## Crystals of space group R3m that contain antimony: screening by minimum optical phonon frequency

Target: a minimum optical phonon frequency of 63.1 cm⁻¹ (within 3.0 cm⁻¹) among 14 crystals of space group R3m that contain antimony. Candidates are calculated one at a time with PBE using VASP 6.6.1. Earlier calculations provide the volume per atom for all candidates, as shown here.

<table>
<tr><th>candidate</th><th>volume per atom (Å³)</th></tr>
<tr><td>Ga4SbAsP2</td><td>23.761</td></tr>
<tr><td>B4SbAsP2</td><td>13.901</td></tr>
<tr><td>Al4In4Sb3AsP4</td><td>27.369</td></tr>
<tr><td>NaSbSeS</td><td>24.830</td></tr>
<tr><td>Zr2Co2BiSb</td><td>19.480</td></tr>
<tr><td>Al4SbAsP2</td><td>23.669</td></tr>
<tr><td>Al4SbAs3</td><td>25.146</td></tr>
<tr><td>AlGa2In2Sb5</td><td>32.650</td></tr>
<tr><td>AlGaBiSb</td><td>31.715</td></tr>
<tr><td>In5SbAsP3</td><td>28.969</td></tr>
<tr><td>Al2In3SbAs4</td><td>28.366</td></tr>
<tr><td>AlGa4Sb5</td><td>30.061</td></tr>
<tr><td>In4SbAsP2</td><td>29.635</td></tr>
<tr><td>Y2Pt2BiSb</td><td>24.848</td></tr>
</table>

Earlier results for crystals of space group R3m that contain antimony show that those with a larger volume per atom mostly have a lower minimum optical phonon frequency. This trend guides the choice of candidates, and it applies only to crystals of space group R3m that contain antimony.

First candidate: Zr2Co2BiSb, giving 111.8 cm⁻¹.

Above target, so a larger volume per atom is needed. In5SbAsP3, at 28.969 Å³, gives 26.2 cm⁻¹.

Drawing a straight line through the last two results gives a volume per atom near 24.879 Å³. Y2Pt2BiSb, with 24.848 Å³, is the closest left and gives 61.8 cm⁻¹.

This crystal is the one that was looked for. No further candidates are checked.